Which of the films with (0001) faces that contain oxygen has the wanted surface energy

Goal: find, among 13 films with (0001) faces that contain oxygen, a crystal whose surface energy is 1.211 J/m² within 0.050 J/m². Calculations use PBEsol in Quantum ESPRESSO 7.5, one candidate at a time. Known mean nearest-neighbour distances of the candidates, taken from earlier calculations:

| candidate | crystal structure | film | mean nearest-neighbour distance (Å) |
|---|---|---|---|
| V2O3(0001) | R-3c | 9.5 Å | 1.88 |
| InCu3O2(0001) | R-3m | 9.8 Å | 1.92 |
| Ti2O3(0001) | R-3c | 6.9 Å | 1.91 |
| Fe2O3(0001) | R-3c | 6.6 Å | 1.83 |
| SnO2(0001) | P3_121 | 8.3 Å | 1.96 |
| Sc2O3(0001) | R-3c | 7.1 Å | 2.02 |
| Al2O3(0001) | R-3c | 4.3 Å | 1.74 |
| MgTiO3(0001) | R-3 | 9.2 Å | 1.89 |
| CdSnO3(0001) | R-3 | 20.0 Å | 2.09 |
| Rh2O3(0001) | R-3c | 4.6 Å | 1.92 |
| Y2O3(0001) | R-3c | 5.0 Å | 2.10 |
| Ga2O3(0001) | R-3c | 4.5 Å | 1.82 |
| SiO2(0001) | P3_121 | 5.4 Å | 1.58 |

For films with (0001) faces that contain oxygen, past results show a larger mean nearest-neighbour distance usually together with a lower surface energy. Candidates are picked accordingly.

For V2O3(0001), the first candidate, the calculated surface energy is 1.879 J/m².

The result lies above the target, so the search moves to a larger mean nearest-neighbour distance. Sc2O3(0001), at 2.02 Å, gives 1.232 J/m².

Found it. This crystal meets the tolerance after two runs.